Our target is a change in volume per atom of 2.62 %, with a tolerance of 0.10 %, somewhere among 8 point defects in crystals that contain selenium. We calculate the candidates one by one with PBE+D3(BJ) in GPAW.

For each candidate, the distance to the site's neighbours is already available from earlier calculations. The values are as follows.

```
candidate	crystal structure	defect	mean distance to neighbours (Å)
In2SeS	P-6m2	Cl-doped, cell of 32 atoms	2.737
ZrWSe2S2	P3m1	25% Cl	2.611
TiSn3Se4S4	P3m1	Sb-doped, cell of 36 atoms	2.717
In4Se3S	P3m1	I-doped, cell of 32 atoms	2.971
GaIn3Se4	P3m1	25% Sb, −2% biaxial strain in the (0001) plane	2.908
W2Se3S	P-3m1	16.7% P	2.427
NbWTeSe3	P3m1	Bi-doped, cell of 24 atoms	2.958
NbWSeS3	P3m1	8.33% Br	2.598
```

For point defects in crystals that contain selenium, earlier results suggest that the change in volume per atom is mostly larger when the distance to the site's neighbours is larger. The choice of candidates follows this trend.

The search begins with Cl-doped In2SeS, whose change in volume per atom is −0.06 %.

The target lies above this result, so the search continues with I-doped In4Se3S, which has a larger distance to the site's neighbours of 2.971 Å. It yields 2.65 %.

Its result is within the tolerance, so the search stops here with this crystal as the answer.